The aim is the biaxial strain in its plane at which AlCl3 (single layer) has an ionisation energy of 8.24 eV, within 0.01 eV. Runs with r2SCAN in VASP are used to find it. Runs are available only at -2, -1, 0, +1 and +2 %.

The first run, at 0 %, gives 8.29 eV. The value is above the target. To find the direction, a second run is made at +2 %, giving 8.38 eV. By a straight line through the two latest values, the target lies at about -1.1 %. At -1 %, the nearest setting, the result is 8.24 eV. The value is close enough to the target, so no further run is needed. The search took three runs.